The question is at which strain along [0001] under uniaxial stress the volume per atom of Zn3AlGaO6 (R3m) reaches 11.39 Å³, within 0.02 Å³. Calculations with SevenNet-0 in SevenNet answer it. Only the settings -3, -1.5, 0, +1.5 and +3 % are available for runs.

Run 1: 0 %. Result: 11.24 Å³. The last result was too low. It follows from physics that stretching a crystal usually gives it more volume. The search accordingly proceeds to +1.5 %. The run gives 11.32 Å³. A straight line through the last two runs reaches the target at about +2.8 %. The nearest available setting is +3 %. It gives 11.40 Å³. The tolerance is met. The search concludes with three runs in total.